The minimum direct gap of CdTe (wurtzite) should come to 2.086 eV (tolerance 0.020 eV). The thickness of a film with (11-20) faces is varied, and each setting is calculated with HSE06@PBE in GPAW. Geometries come from an earlier relaxation with PBEsol. Calculations are limited to 6.9, 9.2, 11.5 and 13.8 Å.

Starting at 9.2 Å, the calculation gives 2.353 eV. Since the value is too high and the trend is unknown, a test run follows at 6.9 Å: 2.538 eV. That step made things worse, so the search turns round to 11.5 Å. Result: 2.196 eV. The step helped but fell short. Next is 13.8 Å, with 2.074 eV. Target reached, and the search ends after four runs.